Using Quantum ESPRESSO 7.5 with PBEsol, I looked for the strain along [001] under uniaxial stress at which the density of ZrTiSi4 (F222) came to 4.526 g/cm³, allowing a deviation of 0.005 g/cm³. Runs were possible at 0, +1, +2 and +3 % and at no other settings.

My first run was at 0 %. It gave 4.618 g/cm³. Since stretching a crystal usually lowers its density and the current value was too high, the next run went to +2 %. That run gave 4.554 g/cm³.

A linear estimate from the previous two points gave about +2.9 %. I ran the nearest available setting, +3 %, which gave 4.524 g/cm³. That matched the target of 4.526 g/cm³ within the tolerance, so I stopped.